At what pressure does the minimum direct gap of AlInAsP (Pmm2) come to 1.060 eV, give or take 0.009 eV? This search answers the question with PBE calculations run in VASP 6.6.1. Runs are available at 0, 0.5, 1 and 2 GPa and at no other settings.

Starting at 0 GPa, we get a result of 0.886 eV. With the starting setting at the edge of what is available and its result below the target, the search can only proceed in one direction. It moves to 1 GPa, where the calculation returns 0.977 eV. Drawing a straight line through the last two points puts the target near 1.91 GPa. We run the closest available setting, 2 GPa, and obtain 1.063 eV. That is within the tolerance, and the search stops here, after three runs in total.